The task was to set the pressure so that HC2 (P2_1/c) had a band gap of 4.761 eV, within 0.030 eV. Calculations with M06-2X in VASP 6.6.1 answered it. The geometries came from an earlier relaxation with HSE06+D3. Runs were possible only at 0, 2, 4 and 6 GPa.

At 0 GPa, the first run gave 5.174 eV. The first run had used the setting at one end of the range. Its result was too high. Only settings on one side were left. The next was 2 GPa. It gave 4.929 eV. Fitting a straight line to the last two points gave about 3.4 GPa. At 4 GPa, the nearest available setting, the value was 4.780 eV. The result was close enough to the target of 4.761 eV. The search ended after three runs.